The task is to determine the biaxial strain in the (100) plane that brings the volume per atom of CoNiSi2 (P4/mmm) to 10.86 Å³ ± 0.01 Å³, by calculations with PET-OMat-S in UPET. No setting other than -3.6, -2.4, -1.2 and 0 % is available for a run.

The first run, at 0 %, gives 10.95 Å³. It is established that stretching a crystal usually gives it more volume. With the value so far too high, the search continues at −1.2 %. The result is 10.91 Å³.

The last two runs, joined by a straight line, meet the target near −2.7 %. Of the available settings, −2.4 % is closest. It gives 10.88 Å³. A straight line through the last two runs reaches the target at about −3.2 %. The nearest available setting is −3.6 %, which gives 10.86 Å³. This is within the tolerance, and the search ends.

The runs described above are listed below in the order in which they were made.

| strain (%) | volume per atom (Å³) |
|---|---|
| 0 | 10.95 |
| −1.2 | 10.91 |
| −2.4 | 10.88 |
| −3.6 | 10.86 |